Target: a volume per atom of 18.67 Å³ ± 0.02 Å³ for Al5Ga3As5N3 (Cm). Parameter varied: biaxial strain in the (100) plane. Method: PBEsol, VASP. No setting other than 0, +0.5, +1 and +1.5 % can be used in the runs.

An initial run at 0 % returns 18.46 Å³. At this stage the result is too low, and stretching a crystal usually gives it more volume. Setting +0.5 % is therefore run next. It gives 18.57 Å³. The last two runs, joined by a straight line, place the target at about +0.95 %. At +1 %, the nearest setting available, the result is 18.68 Å³. That lies within the tolerance, and no further runs are needed.